Search over biaxial strain in the (001) plane for a target mean nearest-neighbour distance of B2SbAs (P-4m2)

This search looked for the biaxial strain in the (001) plane that brought the mean nearest-neighbour distance of B2SbAs (P-4m2) to 2.147 Å, within 0.002 Å, using WC calculations in SIESTA. No runs were possible at settings other than -2, -1, 0, +1 and +2 %.

The search began at +2 %, which gave 2.182 Å. The last value was too high. The next setting, 0 %, was taken from the side indicated by the fact that stretching a crystal usually moves its atoms apart, and the run gave 2.159 Å. The straight line through the two latest points met the target at about -1.0 %. At -1 %, the nearest available setting, the result was 2.147 Å. That value was close enough to 2.147 Å, and the search stopped there, having taken three runs.